Find the pressure at which GaCu6Sb (Pmm2) has a density of 9.232 g/cm³, within 0.040 g/cm³. The runs use r2SCAN in VASP 6.6.1. The search is restricted to 0, 5, 10 and 15 GPa, since no other settings can be run.

We begin at 0 GPa and obtain 8.927 g/cm³. With the value too low and given that pressure raises the density, the search moves to 10 GPa. Result: 9.544 g/cm³.

The last two runs, joined by a straight line, meet the target at about 4.9 GPa. At 5 GPa, the nearest setting, the result is 9.258 g/cm³. Close enough to 9.232 g/cm³, within the tolerance. Done.